Identifying one of the crystals that contain cadmium with a specified formation energy

Among 9 crystals that contain cadmium, a crystal with a formation energy of −1.2377 eV/atom is sought, within a tolerance of 0.0400 eV/atom. Each candidate is calculated in turn, with MACE-MPA-0+D3(BJ) in MACE 0.3.16.

Earlier calculations provide the mean nearest-neighbour distance for every candidate, as given in the following table.

```
candidate,structure,mean nearest-neighbour distance (Å)
Zn2CdHgSe2S2,Pm,2.43
CdSb,Pbca,2.80
Mg3Zn2CdO6,P3m1,1.99
ZnCdPbO4,Pmma,2.08
MgZnCd2Se4,Pm,2.54
ZnCd2SnO4,Pm,2.07
CdSnO2,P4mm,2.21
ZnCdH4O4,P2/m,1.22
CdTe,zinc blende,2.84
```

In earlier work on crystals that contain cadmium, crystals with a larger mean nearest-neighbour distance have mostly shown a higher formation energy. The next candidate is chosen with this in mind.

1. Starting with Zn2CdHgSe2S2, the result was −0.5615 eV/atom.
2. As the value is too high, the search moved to a smaller mean nearest-neighbour distance, choosing ZnCd2SnO4 (2.07 Å). The calculation gave −1.2721 eV/atom.

The result matches the target of −1.2377 eV/atom, so this is the crystal that was looked for. The search took two runs.